Find the biaxial strain in the (001) plane for which the strain normal to the plane of VMnPN (Cc) equals -0.88 %, within 0.20 %. The calculations use MACE-MPA-0 and run in MACE 0.3.16. A calculation is possible at -1.6, -0.8, +0.8 and +1.6 %, but at no other setting.

Start with +1.6 %. The calculation returns -1.41 %. The value so far is too low. We know that a crystal that is stretched in a plane usually gets thinner across it. So the next setting is -0.8 %, on the side this points to. It gives 0.78 %. A linear estimate from the last two runs gives about +1.02 %. The nearest available setting is +0.8 %. There we get -0.75 %. The result lies within the tolerance. We are done after three runs.